Among 12 sheets that contain tantalum, the task is to identify a crystal whose work function equals 4.96 eV within 0.04 eV. Each candidate in turn is calculated with PBE in VASP 6.6.1.

Earlier calculations provide the mean nearest-neighbour distance of each candidate, and the table below summarises them.

```
candidate   mean nearest-neighbour distance (Å)
TaNbWS6                                  2.4498
TaBiSe2S2                                2.5872
Ta2NiSe5                                 2.4813
ZrTaSnSe5S                               2.6207
Ta4WS10                                  2.4617
Ta4ReS10                                 2.4477
TaFeSe4                                  2.4575
TaNbW2S8                                 2.4333
ZrTaSnS6                                 2.5131
TaMoSe2S2                                2.4759
TaRhTe2S2                                2.5059
HfTaSe2S2                                2.5394
```

The choice was guided by a trend seen in earlier results for sheets that contain tantalum, namely that a larger mean nearest-neighbour distance mostly comes with a smaller work function.

As a starting point, TaMoSe2S2 is calculated, giving a work function of 5.59 eV.

As this is above the target, the next candidate is HfTaSe2S2, whose mean nearest-neighbour distance of 2.5394 Å is larger. Its calculation yields 4.95 eV.

The result agrees with the target of 4.96 eV within the tolerance, and the search among the crystals ends here.